# Selecting among crystals that contain arsenic by mean nearest-neighbour distance

The aim was to identify which of 12 crystals that contain arsenic had a mean nearest-neighbour distance of 2.649 Å within 0.030 Å. Candidates were calculated one after the other with PET-OMAD-S in UPET. For all candidates, the mean atomic mass was available beforehand and is listed below.

```
candidate           mean atomic mass (u)
B3SbAsP (Cm)                          43
In3AsPN (Cm)                          77
Al4SbAsP2 (P-42m)                     46
Ga2AsN (Cm)                           57
Al4GaIn2As7 (Imm2)                    67
BaSrAsI (R3m)                        107
Al5GaAs6 (Pm)                         55
Ca3AsP (Pm-3m)                        45
GaIn3SbAs2P (Pm)                      90
As2Se5 (Fdd2)                         78
ScTaCdAs (Pmmn)                      103
Ga4InAs2P3 (R3m)                      64
```

For crystals that contain arsenic, earlier results indicated that the mean nearest-neighbour distance was mostly larger when the mean atomic mass was higher. The choice of candidates followed this trend.

The calculation for GaIn3SbAs2P, the first candidate, yielded 2.533 Å.

This result was too low, so a crystal with a higher mean atomic mass was taken next: ScTaCdAs, with 103 u, gave 2.602 Å.

Drawing a straight line through the last two results gave an estimated mean atomic mass of about 112 u. The closest remaining candidate was BaSrAsI, with 107 u, which gave 3.219 Å.

The search terminated after three runs without identifying the wanted crystal. Its mean atomic mass was constrained by the results and the guiding rule to lie between 103 u and 107 u, yet the untried candidates all lay outside this range. The result closest to it was 2.602 Å, obtained for ScTaCdAs.